**Screening crystals that contain ruthenium for a desired maximum lasting d-shell moment**

Among 12 crystals that contain ruthenium, one with a maximum lasting d-shell moment of 2.35 μB within 0.01 μB is sought. Candidates are calculated one after the other with PBEsol+DMFT using w2dynamics. The crystal structures used in these calculations had previously been relaxed with HSE06. The calculations assume a paramagnet at 600 K. Values of the maximum instantaneous d-shell moment, obtained in earlier calculations, are available for all candidates and are given below.

| candidate | structure | max. instantaneous moment of a d shell (μB) |
|---|---|---|
| Ca2AlRuO6 | Fm-3m | 2.57 |
| Sr2ScRuO6 | Fm-3m | 2.64 |
| RuPb2BiO6 | Fm-3m | 2.72 |
| Ca2YRuO6 | C2/m | 2.70 |
| Ca2ScRuO6 | Fm-3m | 2.61 |
| BaCaRuBO6 | F-43m | 2.56 |
| Sr2RuBiO6 | Fm-3m | 2.79 |
| Ba2LaRuO6 | R-3 | 2.70 |
| Ca2RuBiO6 | Fm-3m | 2.80 |
| Ca2ScRuO6 | C2/m | 2.67 |
| Ca2LuRuO6 | C2/m | 2.69 |
| AlGaRu | Fdd2 | 1.43 |

Earlier results for crystals that contain ruthenium show that those with a larger maximum instantaneous d-shell moment mostly also have a larger maximum lasting d-shell moment. This tendency guides the choice of candidates here.

As the first candidate, RuPb2BiO6 is calculated, yielding a maximum lasting d-shell moment of 2.41 μB. This value is too high, so a crystal with a smaller maximum instantaneous d-shell moment is considered next: Ca2YRuO6, whose maximum instantaneous d-shell moment is 2.70 μB. It gives 2.40 μB. The result is above the target, which points to a crystal with a smaller maximum instantaneous d-shell moment. For Ca2ScRuO6 (C2/m), with a maximum instantaneous d-shell moment of 2.67 μB, the value obtained is 2.35 μB. The deviation from the target lies within the tolerance. This crystal is accordingly the one sought, found after three runs.